We calculate the longitudinal speed of sound of 17 crystals of two elements one by one with PBEsol in Quantum ESPRESSO until one reaches 11.2 km/s within 0.1 km/s.

Each candidate comes with a known mean atomic mass, collected in the table below.

\begin{tabular}{lrr}
\hline
candidate & structure & mean atomic mass (u) \\
\hline
NiAu3 & Cu3Au type & 162.4 \\
ScNi2 & cubic Laves & 54.1 \\
AlN & NiAs type & 20.5 \\
VPt2 & Immm & 147.0 \\
Si3Ge & P3m1 & 39.2 \\
GeSe & R3m & 75.8 \\
AlOs & CsCl type & 108.6 \\
Mn3Fe & Cu3Au type & 55.2 \\
RuSe2 & Pa-3 & 86.3 \\
GaPd & CsCl type & 88.1 \\
WN & WC type & 98.9 \\
TaB2 & P6/mmm & 67.5 \\
PtW & Pmma & 189.5 \\
AlRu & P2\_13 & 64.0 \\
NiW3 & Cu3Au type & 152.6 \\
FeNi3 & Cu3Au type & 58.0 \\
PtIr & P4/mmm & 193.7 \\
\hline
\end{tabular}

The choice follows a trend from earlier results for crystals of two elements: where the mean atomic mass is higher, the longitudinal speed of sound is mostly lower.

We calculate NiAu3 first and obtain 3.6 km/s.

This is too low, so we turn to a crystal with a lower mean atomic mass: AlN, with 20.5 u, which gives 11.2 km/s.

With this value within the tolerance, the search has found its crystal after two runs.